Volume per atom of Hf2Ti6CN3 (C2/m) as a function of strain along [100] under uniaxial stress

Using VASP with r2SCAN, we search for the strain along [100] under uniaxial stress that brings the volume per atom of Hf2Ti6CN3 (C2/m) to 13.19 Å³ within 0.01 Å³. Calculations are available only at -4.5, -3, -1.5 and 0 %.

At -1.5 %, the result is 13.23 Å³. The value is too high. Since stretching a crystal usually gives it more volume, the next setting is -3 %, which gives 13.16 Å³. No available setting reaches the target of 13.19 Å³ within tolerance. The results for the neighbours -3 % and -1.5 % lie on either side, with -3 % closest at 13.16 Å³. A straight line between them meets the target at about -2.4 %.